The question is at which share of Cd replaced by Mg the maximum zone-centre vibration frequency of CdO (zinc blende) reaches 457 cm⁻¹, within 3 cm⁻¹. Calculations with PBEsol in GPAW answer it. Calculations can be performed at 0, 25, 50, 75 and 100 % and at no other setting.

The first setting is 100 %. It yields 521 cm⁻¹. Step one took the extreme setting. The value came out too high. This leaves settings on a single side. 75 % is chosen next. The result is 520 cm⁻¹.

Moving on in the same direction, the next run is at 25 %. The result is 492 cm⁻¹. The target is still ahead in the same direction. The run at 0 % gives 459 cm⁻¹. The condition is fulfilled. No further runs are needed.